## Tuning the strain along [001] under uniaxial stress to reach a chosen mean nearest-neighbour distance for Sc2AlInN4 (P2/m)

Using PBE in VASP 6.6.1, we searched for the strain along [001] under uniaxial stress at which the mean nearest-neighbour distance of Sc2AlInN4 (P2/m) equalled 2.196 Å within 0.001 Å. Calculations were limited to the settings 0, +0.75, +1.5 and +2.25 %.

We began at +0.75 % and obtained 2.205 Å. At this stage the value was too high. It is known that stretching a crystal usually moves its atoms apart. The search therefore continued with 0 %, and the result was 2.196 Å. With the result inside the tolerance around the target of 2.196 Å, the search finished after two runs.